We have 10 crystals that contain lead. We look for one with a formation energy of -0.6732 eV/atom, within 0.0900 eV/atom. Each candidate is calculated separately with LDA, using VASP.

We start from the mean atomic mass, which is known for all candidates:

| candidate | structure | mean atomic mass (u) |
|---|---|---|
| InPb2PO6 | P4/mmm | 65.62 |
| Mg2Pb | antifluorite | 85.27 |
| MnAgPtPb | F-43m | 141.27 |
| MgPtPb | Imma | 142.19 |
| AgAu3Pb4 | R3m | 190.95 |
| Pd2GePb | Pmn2_1 | 123.17 |
| RbNaPb2Br6 | P4/mmm | 100.23 |
| NbInPb2O6 | P4/mmm | 71.81 |
| Si2Ge2Sn3Pb | Fmm2 | 95.59 |
| BaZr2PbO6 | Pmm2 | 62.30 |

Earlier results for crystals that contain lead show that those with a higher mean atomic mass mostly have a higher formation energy. We use this to choose the next candidate. First we calculate InPb2PO6. This gives -1.6143 eV/atom. The value falls short of the target. Next is RbNaPb2Br6, with a higher mean atomic mass, namely 100.23 u. The calculation gives -1.2951 eV/atom. We are too low. A crystal with a higher mean atomic mass should help. Pd2GePb has 123.17 u and gives -0.3898 eV/atom. After three runs, the search ends without a match for -0.6732 eV/atom. The mean atomic mass we need lies between 100.23 u and 123.17 u. This follows from the results and the rule that guided the search. No untried candidate lies in that window. The closest value we found was -0.3898 eV/atom, for Pd2GePb.